The task is to find the biaxial strain in the (0001) plane at which the strain normal to the plane of MgZn2CdS4 (P3m1) reaches 0.5 %, within 0.1 %. r2SCAN calculations in the unnamed plane-wave code provide the answer. The setup permits calculations at -1.5, -0.75, +0.75 and +1.5 % and at no other settings.

A first calculation at -1.5 % returns 1.1 %.

The current result is too high, and a crystal that is stretched in a plane usually gets thinner across it. The search therefore tries -0.75 % next and obtains 0.5 %.

The result lies within the tolerance, which ends the search after two runs.